### Picking one of the crystals that contain gold by its shear modulus

Among 9 crystals that contain gold, find one with a shear modulus of 29.6 GPa (tolerance 0.4 GPa). Calculations: EAM in LAMMPS, one candidate per run.

Here are the candidates with their mean nearest-neighbour distance, taken from earlier calculations:

```
candidate           mean nearest-neighbour distance (Å)
Fe3Au (Cu3Au type)                                 2.63
Ag6Au7 (R-3m)                                      2.74
FeNiAu2 (P4/mmm)                                   2.69
FeCo2Ni4Au (Pmm2)                                  2.51
Au4Pd (C2/m)                                       2.84
Au5Pd3 (P4mm)                                      2.81
CuAu (P4/mmm)                                      2.71
AgAu6 (C2/m)                                       2.86
NiAu2Pd (P4/mmm)                                   2.70
```

Going by past results for crystals that contain gold, those with a larger mean nearest-neighbour distance mostly show a lower shear modulus, and the candidate is chosen accordingly. Au4Pd goes first and gives a shear modulus of 31.8 GPa. Since the value is too high, the next candidate is AgAu6, whose mean nearest-neighbour distance is larger (2.86 Å). Result: 29.8 GPa. So this one matches 29.6 GPa, and the search ends here.